This section determines the thickness of a film with (110) faces at which LiCl (rock salt) attains an ionisation energy of 6.712 eV, with a tolerance of 0.010 eV. All runs use PBEsol in Quantum ESPRESSO 7.5. Runs are possible at 3.6, 7.2, 10.7 and 14.3 Å and at no other setting.

The first run, at 3.6 Å, gives 6.995 eV.

With the first run at the edge of the range and its value too high, one side of the range is closed. The next run is at 10.7 Å. Its value is 6.713 eV. With this result the target is met within the tolerance. In total the search took two runs.